The aim was to find the biaxial strain in the (100) plane that brings the density of WMoN2 (Pmm2) to 12.77 g/cm³, within a tolerance of 0.02 g/cm³, on the basis of r2SCAN calculations carried out in the unnamed plane-wave code. Runs can be carried out only at -3, -2, -1 and 0 %, with no intermediate settings.

At 0 %, the initial run returns 12.60 g/cm³.

It is known that stretching a crystal usually lowers its density. As the value reached so far is too low, the search moves to the side this points to, where -1 % gives 12.76 g/cm³.

With this result inside the tolerance, the search stops, having taken two runs in total.